The pressure at which ZnGeN2 (R3m) reaches a given volume per atom

At what pressure does the volume per atom of ZnGeN2 (R3m) come to 10.922 Å³, within 0.030 Å³? This is answered by calculations with PBEsol, carried out in VASP 6.6.1. The data set contains runs for 0, 2.5, 5, 7.5 and 10 GPa, and for no other settings.

Starting at 5 GPa, the calculation gives 11.197 Å³. At this point the value is too high. The search continues on the side given by the fact that pressure lowers the volume per atom, which leads to 10 GPa and a result of 10.918 Å³.

Since this falls within the tolerance, the search is complete. For exactly 10.922 Å³, interpolation between the runs gives a setting of about 9.93 GPa.